# Hf2TiNbC4 (C2/m): biaxial strain in the (100) plane needed for a chosen density

This search looks for the biaxial strain in the (100) plane that brings the density of Hf2TiNbC4 (C2/m) to 9.550 g/cm³, within 0.020 g/cm³, using r2SCAN in the unnamed plane-wave code. Calculations are available at -1.6, -0.8, 0, +0.8 and +1.6 % and at no other settings.

First run at 0 % gives 9.783 g/cm³.
Stretching a crystal usually lowers its density. With the current value too high, that points to +1.6 %, which gives 9.553 g/cm³.
The search ends with this run, as the result lies within the tolerance.